We have 10 crystals that contain ruthenium and want one with a Grüneisen parameter of 2.321, give or take 0.030. The Grüneisen parameter is calculated with PBEsol, using VASP, for one crystal at a time.

From earlier calculations we already know the formation energy of every candidate. These values are collected in the following table.

```
candidate,structure,formation energy (eV/atom)
AlCu2Ru,F-43m,-0.14
RuMo,WC type,0.07
NiRu,P4/mmm,0.16
Pd3Ru,Cu3Au type,0.20
Ga2CoRu,P4/mmm,-0.32
Al3NiRhRu,P4mm,-0.83
Ti2RuMo,P4/mmm,-0.42
NbNiRuSi2,I-4m2,-0.54
RuMoSi,half-Heusler,-0.24
PdRu,P4/mmm,0.26
```

The search is guided by a trend seen in earlier results for crystals that contain ruthenium, where a higher formation energy mostly goes with a larger Grüneisen parameter.

1. We start with Al3NiRhRu. Its Grüneisen parameter is 1.821.
2. Since we are below the target, we move to a higher formation energy. The candidate is Ga2CoRu (-0.32 eV/atom), and it gives 2.293.

This crystal is the one we were looking for, since its result lies within the tolerance of the target.